Setting the lattice parameter c of TiSn3S8 (R-3m) by adjusting the share of Sn replaced by Zr

The task is to find the share of Sn replaced by Zr at which TiSn3S8 (R-3m) has a lattice parameter c of 17.50 Å, to within 0.01 Å. The lattice parameter c is calculated with PET-OMat-S in UPET. Calculations can only be carried out at the following settings: 0, 33.3, 66.7 and 100 %.

The search begins with a run at 100 %, which gives 17.43 Å. Next comes 66.7 %, which gives 17.50 Å. It is chosen because the first run, made at the extreme setting, gave a value that was too low, so only settings on the opposite side are left to try. This meets the target of 17.50 Å within the tolerance, and the search ends.